The question is at which biaxial strain in the (110) plane the minimum direct gap of MgZn4O5 (I-4m2) reaches 0.936 eV, within 0.007 eV. I approached it with PBEsol calculations in VASP 6.6.1. No settings other than 0, +1, +2 and +3 % can be used for the runs.

At 0 %, the calculation gives 0.994 eV. Since the starting point was an extreme setting and the result was too high, the search can only move in one direction. The next candidate is +2 %, and it yields 0.893 eV.

Drawing a straight line through the two most recent points puts the target near +1.1 %, so the next run is at +1 %, the closest setting available, and it yields 0.940 eV. With the result inside the tolerance, the search stops at this point.